Goal: find the pressure at which TiAl (P4/mmm) has a basal-plane product of resistivity and mean free path of 7.8 ×10⁻¹⁶ Ω m², within 0.1 ×10⁻¹⁶ Ω m². We use PBEsol calculations in the unnamed plane-wave code. The data set covers 0, 5, 10, 15 and 20 GPa and no other settings.

At 0 GPa, the first run gives 8.0 ×10⁻¹⁶ Ω m².

The first run used a setting at one end of the range. Its result was too high. Only settings on one side are left. The next run uses 5 GPa and gives 7.7 ×10⁻¹⁶ Ω m².

This matches the target of 7.8 ×10⁻¹⁶ Ω m² within the tolerance. The search stops after two runs.

By interpolation between the runs, the value 7.8 ×10⁻¹⁶ Ω m² lies at about 3.33 GPa.